# Picking one of the crystals of space group P3m1 by its mean nearest-neighbour distance

We have 13 crystals of space group P3m1 to choose from. We want one with a mean nearest-neighbour distance of 1.9248 Å, give or take 0.0300 Å. Each candidate is calculated in turn with MACE-MPA-0+D3(BJ) in MACE.

Each candidate comes with a known mean atomic mass, listed here:

| candidate | mean atomic mass (u) |
|---|---|
| Ga3InSe2S2 | 68 |
| Ga3InSe3S | 74 |
| AlIn2N3 | 50 |
| BeCd3O4 | 51 |
| Hf4TeSe6S | 112 |
| Al2GaN3 | 28 |
| ScAlN2 | 25 |
| GaInN2 | 53 |
| AlIn3Sb4 | 107 |
| GaBP2 | 36 |
| GaInSeS | 74 |
| W2SeS3 | 90 |
| HfSiC2 | 58 |

Earlier results for crystals of space group P3m1 show that those with a higher mean atomic mass mostly have a larger mean nearest-neighbour distance. We use this to guide the choice. We begin with BeCd3O4 and get 1.9785 Å. That is too high. So next we pick a crystal with a lower mean atomic mass: AlIn2N3, at 50 u. It gives 2.0203 Å. The result for AlIn2N3 moved away from the target. That goes against the rule of thumb. So the mean atomic mass is not all that counts. The search goes on. We are above the target. So we look for a lower mean atomic mass. GaBP2, at 36 u, gives 2.0619 Å. The rule of thumb fails for GaBP2. Its result is further from the target. Other things matter besides the mean atomic mass. We go on. We are above the target. So we look for a lower mean atomic mass. ScAlN2, at 25 u, gives 1.9366 Å. The search is over after four runs: this crystal is the one we were looking for.